We determine, with PBEsol calculations in GPAW, the strain along [1-100] under uniaxial stress that brings the uniaxial stress of YB2 (P6/mmm) to 5.4 GPa within 0.5 GPa. The available settings are limited to -1.5, -0.75, +0.75 and +1.5 %.

At -0.75 %, the first run yields -2.8 GPa. So far the value is too low. The next setting, +0.75 %, is chosen on the side indicated by the fact that more stretching needs more tensile stress, and it gives 2.7 GPa.

A straight line through the two latest runs meets the target at roughly +1.49 %. The next run is therefore at +1.5 %, the nearest available setting, giving 5.2 GPa. The target value 5.4 GPa is reached within the tolerance, which ends the search.